## Screening crystals of space group Imm2 for a target minimum direct gap

Among 9 crystals of space group Imm2, I look for one with a minimum direct gap of 1.46 eV, within 0.05 eV, calculating one candidate at a time with PBE+D3(BJ) in GPAW. The structures come from an earlier relaxation with PBEsol, not with the method used here. Here is the known mean atomic mass of every candidate.

```
candidate  mean atomic mass (u)
AlGa2N3                   34.74
ZnCd2SeS2                 72.22
Al2GaP3                   36.10
Al3AsP2                   36.30
AlGaInP3                  50.74
Ga3AsP2                   57.67
Mg2SnH2O5                 24.93
Al2InAsP2                 50.94
In3AsP2                   80.22
```

The choice follows a trend from earlier results for crystals of space group Imm2: a higher mean atomic mass mostly comes with a smaller minimum direct gap.

First comes ZnCd2SeS2. Its minimum direct gap is 1.15 eV. Too low, so I move to a lower mean atomic mass. Ga3AsP2 has 57.67 u and comes out at 1.43 eV. This meets the target 1.46 eV within the tolerance, and the search ends with this crystal.